The aim is a gap between filled and empty levels of 1.37 eV for Al2O3 (C2/m), within 0.04 eV, by changing the share of O replaced by N. Each setting was calculated with PBEsol, using VASP. Since the calculations can only be done at 0, 5.56, 8.33 and 16.67 %, the question really comes down to which of these settings gets closest.

Starting at 0 %, the value is 4.54 eV. Starting at an extreme setting has a useful consequence here: the value was too high, so every remaining candidate lies on the same side. The next run used 8.33 % and returned 1.27 eV. Between 0 % and 8.33 % lies the target, and 5.56 % lies between them as well. At 5.56 % the value is 1.36 eV. Since this is within the tolerance, the search is finished, with three runs in total.